## The biaxial strain in the (100) plane at which YCrO3 (Pnma) attains a given in-plane stress

A search was made for the biaxial strain in the (100) plane at which the in-plane stress of YCrO3 (Pnma) equals -3.17 GPa to within 0.70 GPa, using r2SCAN as implemented in VASP 6.6.1. Calculations are available only at -2, -1, +1 and +2 %, so the search is confined to these settings.

Starting at +1 %, the calculation gives 3.20 GPa. It is known that more stretching needs more tensile stress. As the result so far was too high, the search continued with -2 %, yielding -7.09 GPa.

The straight line connecting the two latest results crosses the target at about -0.9 %, and the nearest available choice, -1 %, gives -3.40 GPa. That result falls within the tolerance, which brought the search to an end.

In the table below, the runs described above appear in the sequence in which they were performed.

| strain (%) | in-plane stress (GPa) |
|---|---|
| 1 | 3.20 |
| -2 | -7.09 |
| -1 | -3.40 |